Calculations with PBEsol in GPAW search 13 crystals of space group C2 for an effective electron mass of 0.601 mₑ, within 0.030 mₑ. One candidate is calculated at a time.

The table lists the candidates with their band gap. The values come from earlier calculations.

```
candidate    band gap (eV)
ZnGa2Te2Se2           0.82
BiSbSe3               0.32
LaLuTa2O8             3.89
MgGe2SnO7             2.61
SiSnSe4               0.95
Al2Ga2InSb5           0.52
KCrAs2S7              0.44
Y4N3F3                1.62
GeSn3F8               3.17
Al2B3N5               3.16
SiSnS4                1.60
WGe3O8                0.69
TaNbAl2S8             1.45
```

For crystals of space group C2, earlier results link a larger band gap with a larger effective electron mass in most cases. The choice of the next candidate followed this rule.

The search starts with KCrAs2S7. The result is 0.380 mₑ. The result is too low. The next crystal, SiSnSe4, has a larger band gap of 0.95 eV. It yields 0.358 mₑ. The result for SiSnSe4 goes against the rule of thumb. It lies further from the target. Factors other than the band gap matter as well. The search goes on. We are below the target, and a crystal with a larger band gap comes next: Y4N3F3, at 1.62 eV. Its result is 0.578 mₑ. This crystal is the one sought. The search needed three runs in total.